# Matching a wanted minimum direct gap within crystals that contain barium

Candidates: 13 crystals that contain barium. Target minimum direct gap: 3.358 eV, within 0.080 eV. Method: PBEsol in GPAW, one candidate at a time. Structure relaxation used a different method: LDA.

For every candidate, the mean atomic mass is already known:

| candidate | structure | mean atomic mass (u) |
|---|---|---|
| Ba4HfSnO8 | C2/m | 70 |
| BaSrHf2O6 | Amm2 | 68 |
| BaSrZr2O6 | Pmm2 | 50 |
| BaZr2PbO6 | P4/mmm | 62 |
| Ba4Zr3HfO12 | Im-3m | 60 |
| BaZrO3 | cubic perovskite | 55 |
| Ba2TiSnO6 | Fm-3m | 54 |
| BaSnO3 | cubic perovskite | 61 |
| Ba2HfTiO6 | P4/mmm | 60 |
| BaTiO3 | cubic perovskite | 47 |
| BaSrHf2O6 | P4/mmm | 68 |
| BaClF | half-Heusler | 64 |
| BaZr2PbO6 | Pmm2 | 62 |

The choice is guided by earlier results for crystals that contain barium. There, a higher mean atomic mass usually means a larger minimum direct gap. First up: BaSrHf2O6 (P4/mmm), with a calculated minimum direct gap of 3.816 eV. The result exceeds the target. So the search moves to a lower mean atomic mass, picking BaClF (64 u). The result is 6.066 eV. BaClF breaks the rule of thumb. Its result lies further from the target. So the mean atomic mass is not all that counts. With the result above the target, BaTiO3 is selected next for its lower mean atomic mass of 47 u. This yields 1.905 eV. The linear estimate calls for a mean atomic mass near 53 u. The closest remaining candidate is Ba2TiSnO6, with 54 u. The result is 3.227 eV. Fitting a straight line to the last two points gives a mean atomic mass of about 55 u. BaZrO3, at 55 u, is the nearest match left. It yields 3.343 eV. This crystal fits the requirement. No further candidates are needed.